At which biaxial strain in the (001) plane does Ga2In4As3P3 (Cm) have a volume per atom of 24.27 Å³? A deviation of up to 0.10 Å³ is accepted. The search uses LDA calculations run in VASP. Only the settings -3, -1.5, 0, +1.5 and +3 % are available for runs.

At +1.5 %, the first run gives 24.76 Å³. Status: the value is too high. Known relation: stretching a crystal usually gives it more volume. Next setting: 0 %. Result: 24.26 Å³. The condition is fulfilled. No further runs are needed.